## Films with (11-20) faces and the search for a wanted electron affinity

Using RPBE in Quantum ESPRESSO, we calculate the electron affinity of 9 films with (11-20) faces one after the other until one reaches 3.75 eV within 0.02 eV. All structures enter these calculations after a prior relaxation with PBEsol.

Earlier calculations give the band gap of each candidate, as the following table lists.

```
candidate	crystal structure	film	band gap (eV)
Ge3Pb2Te5(11-20)	–	10 Å, Pb at the surface	0.2
AlGaAsN(11-20)	P3m1	7.0 Å	1.0
Zn4CdS5(11-20)	R3m	7.7 Å	2.5
MgZnO2(11-20)	R3m	9.7 Å	2.1
AlSb(11-20)	wurtzite	10.9 Å	1.1
AlGaPN(11-20)	P3m1	5.2 Å	1.4
Al2O3(11-20)	R-3	4.8 Å	3.6
GeTe(11-20)	–	10 Å, Ge at the surface	0.5
InAlSb2(11-20)	P3m1	11.2 Å	0.9
```

The choice of the next candidate follows a trend seen in earlier results for films with (11-20) faces: a larger band gap mostly comes with a smaller electron affinity. A first calculation, for GeTe(11-20), returns 4.06 eV. We are above the target and move to MgZnO2(11-20), whose band gap of 2.1 eV is larger. This gives 3.31 eV. A linear estimate from the last two results places the target near a band gap of 1.2 eV. We take AlSb(11-20), the closest of those left at 1.1 eV, and obtain 3.75 eV. The crystal therefore satisfies the condition, and the search stops here.